### BiSbTe2Se (C2): lattice parameter a against pressure

BiSbTe2Se (C2): which pressure gives a lattice parameter a of 10.0837 Å, to within 0.0300 Å? Calculations with PET-OMAD-S in UPET 0.3.1 should answer this. The available settings are 0, 1, 2 and 3 GPa. No runs are possible between or beyond them.

The first calculation, at 1 GPa, comes out at 10.4852 Å. As the value is too high and pressure usually shortens the lattice parameters, the search moves to 3 GPa. This gives 10.1010 Å. This is close enough to 10.0837 Å, so the search ends here, after two runs.